## Finding the biaxial strain in the (0001) plane that gives ZnS (P6_3mc) the wanted density

At which biaxial strain in the (0001) plane does the density of ZnS (P6_3mc) reach 4.08 g/cm³, within 0.01 g/cm³? I ran Stillinger-Weber calculations in LAMMPS to find out. The runs are limited to the following settings: -1.2, 0, +1.2 and +2.4 %.

The first calculation, at +2.4 %, gives 4.01 g/cm³.

Stretching a crystal usually lowers its density. Given that the value is too low, 0 % is the sensible next setting, and it gives 4.10 g/cm³.

With the target bracketed by 0 % and +2.4 %, +1.2 % is the next setting to try, and it gives 4.05 g/cm³.

Between 0 % and +1.2 % there is no other setting, and the target of 4.08 g/cm³ sits between their results. Neither is within the tolerance. The nearer one is 0 %, giving 4.10 g/cm³. Drawing a straight line between the two gives about +0.5 % for the target.